## Searching among antimony-doped crystals for a chosen maximum gap near the Fermi level

We look for a crystal with a maximum gap near the Fermi level of 1.2 eV, within 0.1 eV, among 11 antimony-doped crystals, calculating one candidate after another with PBEsol in the unnamed plane-wave code.

The table that follows sets out the distance to the site's neighbours for each candidate, taken from earlier calculations.

<table>
<tr><th>candidate</th><th>crystal structure</th><th>defect</th><th>mean distance to neighbours (Å)</th></tr>
<tr><td>Cd2SiGeO6</td><td>R3</td><td>Sb-doped, cell of 40 atoms</td><td>2.0210</td></tr>
<tr><td>Ca4GeN4</td><td>P2_1/c</td><td>Sb-doped, cell of 36 atoms</td><td>2.0173</td></tr>
<tr><td>Si3Ge3N8</td><td>P-6</td><td>Sb-doped, cell of 28 atoms</td><td>2.0382</td></tr>
<tr><td>Al2SiGeO7</td><td>Cm</td><td>Sb-doped, cell of 44 atoms</td><td>1.9480</td></tr>
<tr><td>Ti3Pb2O8</td><td>C2/m</td><td>Sb-doped, cell of 26 atoms</td><td>2.0096</td></tr>
<tr><td>SiGe3O8</td><td>C2/m</td><td>Sb-doped, cell of 48 atoms</td><td>1.9995</td></tr>
<tr><td>ZnAlGaO4</td><td>Imma</td><td>Sb-doped, cell of 28 atoms</td><td>2.1668</td></tr>
<tr><td>In2SeS</td><td>–</td><td>Sb-doped, sheet, cell of 32 atoms</td><td>2.7501</td></tr>
<tr><td>HfPbO3</td><td>Pbam</td><td>Sb-doped, cell of 40 atoms</td><td>2.4476</td></tr>
<tr><td>Cd3Hg2SeS4</td><td>I-4m2</td><td>Sb-doped, cell of 30 atoms</td><td>2.6488</td></tr>
<tr><td>HfSiC2</td><td>Cmc2_1</td><td>Sb-doped, +1.5% biaxial strain in the (10-10) plane, cell of 32 atoms</td><td>2.1614</td></tr>
</table>

Previous results for antimony-doped crystals suggest a useful rule: where the distance to the site's neighbours is larger, the maximum gap near the Fermi level is mostly smaller. The search makes use of this. We start with Sb-doped SiGe3O8, which gives 1.6 eV. Since the value is above the target, a crystal with a larger distance to the site's neighbours comes next. Sb-doped ZnAlGaO4, whose distance to the site's neighbours is 2.1668 Å, yields 1.4 eV. To bring the value down, the next choice has a larger distance to the site's neighbours: Sb-doped HfPbO3, at 2.4476 Å, giving 2.1 eV. Sb-doped HfPbO3 goes the wrong way, which shows that the distance to the site's neighbours alone does not decide the outcome. The search continues. To bring the value down, the next choice has a larger distance to the site's neighbours: Sb-doped In2SeS, at 2.7501 Å, giving 1.1 eV. With that result, the search has found its crystal, after four runs.